For PtSn (NiAs type), we seek the strain along [11-20] under uniaxial stress at which the density comes to 13.03 g/cm³ within 0.01 g/cm³, using PBEsol calculations in VASP 6.6.1. Calculations are available only at -3, -2, -1 and 0 %, so the answer must be chosen from these settings.

Starting at 0 % gives 13.00 g/cm³.

The value so far is too low. Since stretching a crystal usually lowers its density, the next run uses −1 %, which gives 13.03 g/cm³. This agrees with the target of 13.03 g/cm³ within the tolerance, so the search ends after two runs.